## Matching a set electron affinity within a group of films that contain copper

Which of 12 films that contain copper has an electron affinity of 3.262 eV, within 0.090 eV? We calculate the electron affinity for one candidate at a time. Each run uses PBE in SIESTA. The atomic positions and cells had already been relaxed with PBEsol.

The table below lists the band gap of each candidate from earlier calculations.

```
candidate          crystal structure    film  band gap (eV)
LuCuS2(11-20)                   P3m1   5.7 Å          1.249
Li2AlCuAs2(11-20)                R3m   4.1 Å          1.342
CuAsS(010)                      Pnma   5.6 Å          0.958
CuAgI2(11-20)                   P3m1   6.5 Å          2.128
CuScO2(11-20)               P6_3/mmc   8.0 Å          2.214
CuH(10-10)                  wurtzite  12.2 Å          0.522
TiCdCu2S4(100)                 I-42m   5.4 Å          1.382
AlIn2Cu3O6(010)                 C2/m   4.7 Å          0.329
InCu3O2(0001)                   R-3m   6.5 Å          0.946
MgCuO2(100)                   Pmn2_1   6.6 Å          0.448
Cu2SnS3(010)                      Cc  17.1 Å          0.151
CdCu2GeSe4(100)                I-42m   5.7 Å          0.792
```

Earlier results for films that contain copper show a trend. Those with a larger band gap mostly have a smaller electron affinity. We use this to choose the next candidate. The first candidate is CuAsS(010). Its electron affinity comes out as 3.863 eV. Too high. We move to a larger band gap and choose TiCdCu2S4(100) (1.382 eV). The result is 4.557 eV. The value for TiCdCu2S4(100) is further from the target than before. The band gap alone does not decide the outcome. We keep searching. We are above the target. Next is CuScO2(11-20), with a larger band gap of 2.214 eV. Its result is 1.801 eV. This is too low. So we pick a crystal with a smaller band gap: CuAgI2(11-20), with 2.128 eV. It gives 3.200 eV. This is the crystal we were looking for. The search stops here.